**Biaxial strain in the (001) plane needed for the target mean nearest-neighbour distance of In2Au (antifluorite)**

Using PBEsol in GPAW, we search for the biaxial strain in the (001) plane at which the mean nearest-neighbour distance of In2Au (antifluorite) equals 2.833 Å within 0.001 Å. Only the settings -1, -0.5, 0, +0.5 and +1 % are available for runs.

Starting at +0.5 % gives 2.829 Å. The value so far is too low. Since stretching a crystal usually moves its atoms apart, the next run used +1 %, which gave 2.833 Å. This is within tolerance of the target, so the search ends.